**Searching crystals of space group R3 that contain oxygen for a target mean nearest-neighbour distance**

Question: which of 13 crystals of space group R3 that contain oxygen has a mean nearest-neighbour distance of 2.00 Å, within 0.01 Å? The mean nearest-neighbour distance is calculated one candidate at a time with MACE-MPA-0 in MACE. Each candidate's mean atomic mass is known in advance, as follows:

```
candidate,mean atomic mass (u)
NaLiGeTeO6,32.62
Mn2BiSbO6,53.66
AlGaO3,28.94
YScAl2O6,28.38
ZnCuGe2O6,37.02
La2MnCdO6,54.12
FeNi2TeO6,39.68
TiCd2GeO6,44.13
CaCdSn2O6,48.59
LuAl2InO6,43.97
ScIn3O6,48.54
La3ScO6,55.77
LuYSc2O6,44.98
```

The choice of candidates follows a trend seen earlier for crystals of space group R3 that contain oxygen. Those with a higher mean atomic mass mostly have a larger mean nearest-neighbour distance.

Run 1, CaCdSn2O6: 2.12 Å.

Too high, so a crystal with a lower mean atomic mass is next: ZnCuGe2O6 (mean atomic mass 37.02 u). It gives 1.92 Å.

A linear estimate puts the target at a mean atomic mass of about 41.65 u. FeNi2TeO6 comes nearest with 39.68 u and yields 2.00 Å.

That is within the tolerance around the target of 2.00 Å, so this crystal is the answer. The search took three runs.